The search covers 13 crystals that contain nitrogen, looking for a band gap of 4.018 eV give or take 0.100 eV. Each candidate is calculated in turn, with PBEsol in FLEUR. The structures had been relaxed beforehand with r2SCAN. The table lists the mean atomic mass of each candidate, which is already known.

| candidate | structure | mean atomic mass (u) |
|---|---|---|
| ZrHfN2 | Pmmn | 74.43 |
| Zr5TiN6 | Pmmm | 49.00 |
| AlCdNO | Pmc2_1 | 42.35 |
| W3Mo5N8 | C2/m | 71.46 |
| Al3InN4 | Cm | 31.47 |
| MgBe2N2 | P-3m1 | 14.07 |
| Sc3AlN4 | P2/m | 27.23 |
| ZnBeGe2N4 | I-4 | 34.46 |
| ZrTi3N4 | C2/m | 36.36 |
| Hf4TiNbN6 | P3m1 | 78.23 |
| ScAl2InN4 | I-4m2 | 33.72 |
| ZnAlNO | Pmc2_1 | 30.59 |
| ZrWN2 | P-6 | 75.77 |

Earlier results suggest a rule for crystals that contain nitrogen. Those with a higher mean atomic mass mostly show a smaller band gap, and the next candidate is picked accordingly.

First candidate: ZrWN2. It gives 0.000 eV.

Below the target, so the search moves to a lower mean atomic mass. MgBe2N2, with 14.07 u, gives 4.024 eV.

The crystal matches the target of 4.018 eV, so no further crystals need checking.